## Search over biaxial strain in the (100) plane for a target strain normal to the plane of TaNbSb2O10 (Pm)

The task is to find the biaxial strain in the (100) plane at which the strain normal to the plane of TaNbSb2O10 (Pm) reaches 0.81 %, within 0.10 %. This is determined by calculations with PET-OMAD-S in UPET. Settings other than -1.5, -0.75, +0.75 and +1.5 % cannot be run.

A first calculation at -0.75 % yields 0.52 %. The last value is too low. Because a crystal that is stretched in a plane usually gets thinner across it, the search moves to -1.5 %. The result there is 1.00 %. The target of 0.81 % falls between the results for -1.5 % and -0.75 %, which are neighbouring settings, but neither result is within the tolerance. No available setting meets the target. The nearest result is 1.00 %, from -1.5 %. A straight line between the two results gives 0.81 % at about -1.20 %.